At which biaxial strain in the (0001) plane does the volume per atom of NaGdSeS (R3m) reach 24.8 Å³, within 0.1 Å³? Calculations with MACE-MPA-0 in MACE answer this. Runs can be made at -3, -1.5, 0, +1.5 and +3 % only.

At +1.5 %, the first result is 25.6 Å³. The last result was too high. In general, stretching a crystal usually gives it more volume. This led to -1.5 % as the next setting, with a result of 24.6 Å³. The results at -1.5 % and +1.5 % lie on either side of the target. So 0 % is tried next. It gives 25.1 Å³. Neither -1.5 % nor 0 % gives a result within the tolerance, although the target of 24.8 Å³ lies between them. They are neighbouring settings. The closer value, 24.6 Å³, belongs to -1.5 %. A straight line between the two results reaches the target at about -0.9 %.